To find the share of Ga replaced by In at which ScAl2Ga3N6 (Cm) has a formation energy of -0.68 eV/atom within 0.02 eV/atom, runs at several settings are calculated with PET-OMat-S in UPET. Calculations are available only at 0, 33.3, 66.7 and 100 %.

At 66.7 %, the first calculation gives -0.78 eV/atom. As the value falls short of the target and the direction is not yet known, the next run is at 0 %. It gives -0.99 eV/atom.

On a straight line through the last two runs, the target falls at roughly 98 %. The next run is therefore at 100 %, which gives -0.68 eV/atom. Since the value is now within the tolerance, no further runs are needed. The search took three runs in all.